The share of As replaced by Sb at which the Young's modulus of Al3Ga4InAs8 (Pm) attains 86 GPa, within 1 GPa, was located by means of PET-OMat-S calculations in UPET 0.3.1. Runs are available at 0, 12.5, 50, 75 and 100 % and at no other settings.

We began at 50 %, which yielded 76 GPa. The value is too low, and one point alone does not indicate the direction of the trend. A second run at 100 % gave 66 GPa.

This moved away from the target. We therefore turned to the opposite side and calculated at 12.5 %, obtaining 86 GPa. With this value inside the tolerance, the search was concluded.